This section searches 9 crystals of space group C2/m for one with a band gap of 2.287 eV within 0.100 eV. Each candidate's band gap is calculated in turn with MS2, using VASP. The formation energy of each candidate is known from earlier calculations and is listed below.

| candidate | formation energy (eV/atom) |
|---|---|
| Sr2ZrHfO6 | -3.527 |
| Cs2PbSe3 | -0.851 |
| SiGe2SnO8 | -2.042 |
| Sr2HfSnO6 | -3.032 |
| Sr2HfTiO6 | -3.456 |
| Cs2SnSe3 | -1.030 |
| YScAlN3 | -1.524 |
| Sr2HfPbO6 | -2.732 |
| YAlInN3 | -0.797 |

Among crystals of space group C2/m, a higher formation energy has mostly gone with a smaller band gap in earlier results. This trend is used to choose which candidate to try. Starting with Sr2HfTiO6 gives a band gap of 2.999 eV. This is too high, so a crystal with a higher formation energy comes next: Sr2HfPbO6, whose formation energy is -2.732 eV/atom. It gives 2.484 eV. Since the result is above the target, YScAlN3 is chosen next for its higher formation energy of -1.524 eV/atom. Its result is 0.620 eV. Since the result is below the target, SiGe2SnO8 is chosen next for its lower formation energy of -2.042 eV/atom. Its result is 2.188 eV. That matches the target of 2.287 eV to within tolerance, so this crystal is the one sought, found after four runs.